PBEsol calculations in VASP are used to find the biaxial strain in the (0001) plane at which the volume per atom of In2CS (P3m1) equals 20.29 Å³ to within 0.05 Å³. Runs are available at -1, 0, +1 and +2 % and at no other settings.

A first calculation at +2 % returns 21.22 Å³. The value obtained so far is too high. Since stretching a crystal usually gives it more volume, the next run uses +1 %, which gives 20.91 Å³. A straight line through the last two runs reaches the target at about −1.0 %. The nearest available setting is −1 %, which gives 20.28 Å³. The result is close enough to the target of 20.29 Å³, and no further runs are needed.